Goal: a band gap of 2.7 eV, within 0.2 eV, among 11 crystals of two elements. One candidate per run, calculated with HLE16 in VASP. Structure relaxation was done separately, with r2SCAN.

The following table gives the mean atomic mass of every candidate, known in advance.

| candidate | structure | mean atomic mass (u) |
|---|---|---|
| HfO2 | Pca2_1 | 70.16 |
| HfS2 | Fd-3m | 80.87 |
| CdS | wurtzite | 72.23 |
| InN | wurtzite | 64.41 |
| GaN | wurtzite | 41.87 |
| BaSe3 | Cmcm | 93.56 |
| Ga4C3 | R-3m | 44.99 |
| GaSb | zinc blende | 95.74 |
| BaSe3 | C2/m | 93.56 |
| Ta2S5 | C2/c | 74.60 |
| AlN | wurtzite | 20.49 |

In earlier results on crystals of two elements, mean atomic masses and band gaps mostly move in opposite directions, a higher mean atomic mass going with a smaller band gap. The search relies on this.

1. The first candidate is BaSe3 (Cmcm), with a band gap of 1.1 eV.
2. Too low. A candidate with a lower mean atomic mass is next, CdS (72.23 u), which gives 2.6 eV.

This is the crystal being looked for. The search ends after two runs.